# Picking a crystal by its formation energy from crystals that contain lanthanum

To find which of 11 crystals that contain lanthanum has a formation energy of −3.16 eV/atom, within 0.06 eV/atom, we run PBEsol calculations in the unnamed plane-wave code on one candidate at a time.

The table below lists the mean nearest-neighbour distance of every candidate, taken from earlier calculations.

```json
[
  {"candidate": "La2ScInO6", "structure": "P2_1/c", "mean nearest-neighbour distance (Å)": 2.16},
  {"candidate": "LaCu2BiSe2O2", "structure": "P4mm", "mean nearest-neighbour distance (Å)": 2.40},
  {"candidate": "LaSiO", "structure": "R-3m", "mean nearest-neighbour distance (Å)": 2.39},
  {"candidate": "La2CuO4", "structure": "I4/mmm", "mean nearest-neighbour distance (Å)": 2.19},
  {"candidate": "La2ZrPbO6", "structure": "R32", "mean nearest-neighbour distance (Å)": 2.17},
  {"candidate": "La2ScInO6", "structure": "C2/m", "mean nearest-neighbour distance (Å)": 2.14},
  {"candidate": "LaAuO3", "structure": "R-3c", "mean nearest-neighbour distance (Å)": 2.18},
  {"candidate": "La2ScAlO6", "structure": "C2/m", "mean nearest-neighbour distance (Å)": 2.02},
  {"candidate": "Ba2LaRuO6", "structure": "R-3", "mean nearest-neighbour distance (Å)": 2.15},
  {"candidate": "LaCuO3", "structure": "R-3c", "mean nearest-neighbour distance (Å)": 2.04},
  {"candidate": "La2ScGaO6", "structure": "C2/m", "mean nearest-neighbour distance (Å)": 2.07}
]
```

Earlier results show a rule for crystals that contain lanthanum: if the mean nearest-neighbour distance is larger, the formation energy is mostly higher too. The choice follows this rule.

The calculation for La2ScInO6 (P2_1/c), the first candidate, gives −3.09 eV/atom. To come down, we choose Ba2LaRuO6, whose mean nearest-neighbour distance is smaller, at 2.15 Å. Its result is −2.46 eV/atom. Ba2LaRuO6 does not follow the rule of thumb, since its result is further from the target. So mean nearest-neighbour distance is only a rough guide, and the search continues. Since the value is too high, the next candidate has a smaller mean nearest-neighbour distance: La2ScAlO6 with 2.02 Å, giving −3.49 eV/atom. Fitting a straight line to the last two points suggests a mean nearest-neighbour distance of about 2.06 Å. The candidate closest to that is La2ScGaO6 (2.07 Å): −3.18 eV/atom. This is the crystal we were looking for.